The task in this exercise is to find the biaxial strain in the (001) plane that brings the minimum direct gap of Si3Ge (Pmn2_1) to 0.41 eV, to within 0.01 eV, using PBEsol as implemented in GPAW 26.7.0. Calculations are available only at the following settings: -1.5, -0.75, 0, +0.75 and +1.5 %.

Starting at 0 %, the calculation yields 0.52 eV.
Because the result is too high and one run gives no direction, we add a run at −0.75 %, which yields 0.54 eV.
Reversing direction to +1.5 % gives 0.31 eV.
From a linear estimate based on the last two results, the target lies near +0.52 %. At +0.75 %, the closest setting, the result is 0.42 eV.
This is within the tolerance, so the search ends.